Going through crystals that contain bromine for one with the wanted effective hole mass

This search goes through 10 crystals that contain bromine looking for an effective hole mass of 0.45 mₑ (tolerance 0.05 mₑ). Each candidate is calculated on its own, using r2SCAN in the unnamed plane-wave code.

For a start, here is the minimum direct gap of each candidate from earlier calculations.

| candidate | structure | minimum direct gap (eV) |
|---|---|---|
| Cs2Pb2Br3Cl3 | P-4m2 | 2.22 |
| Ag5BrCl4 | I4/mmm | 2.73 |
| CsIBr2 | R-3m | 2.42 |
| LaSc2S4Br | P4/mmm | 0.98 |
| In2Ag2IBr2Cl | P4mm | 2.03 |
| RbPb2AsBr2 | P-6m2 | 0.41 |
| Cs2Pb2I3Br3 | Pmmm | 1.64 |
| Ag3IBr2 | P-3m1 | 1.37 |
| KBrO3 | R3m | 4.20 |
| CsCaBr3 | P6_3/mmc | 4.81 |

Earlier results for crystals that contain bromine show that those with a larger minimum direct gap mostly have a larger effective hole mass, which helps pick the next candidate.

We started with LaSc2S4Br. Its effective hole mass comes out at 0.62 mₑ. Too high, so we chose RbPb2AsBr2, with a smaller minimum direct gap of 0.41 eV. It gives 0.45 mₑ. That settles it: this is the crystal we were looking for.